## Finding the biaxial strain in the (110) plane at which MnSe (I-4m2) reaches a given density

For MnSe (I-4m2), the biaxial strain in the (110) plane was sought at which the density equalled 4.68 g/cm³ to within 0.01 g/cm³. The runs used PBE in GPAW 26.7.0. The set of settings at which runs could be made was restricted to -3.6, -2.4, -1.2 and 0 %.

A first calculation was made at -2.4 %. The result was 4.63 g/cm³. The run left the value too low. As stretching a crystal usually lowers its density, the setting was moved to -3.6 %, and the result was 4.68 g/cm³. This value was accepted as within the tolerance, which ended the search.